Using PBE in CP2K, we look for the biaxial strain in the (100) plane that brings the band gap of TaNbO5 (Pmm2) to 1.864 eV, within 0.020 eV. Keep in mind that the settings are fixed in advance. Only -2, -1, 0, +1 and +2 % can be used.

We start at 0 %. This gives 2.043 eV. We are above the target, but one run cannot tell us the direction. A second run at -1 % gives 1.951 eV. The last two runs define a straight line, which crosses the target at about -1.9 %. At -2 %, the nearest available setting, the result is 1.862 eV. That is close enough to 1.864 eV, and no further runs are needed.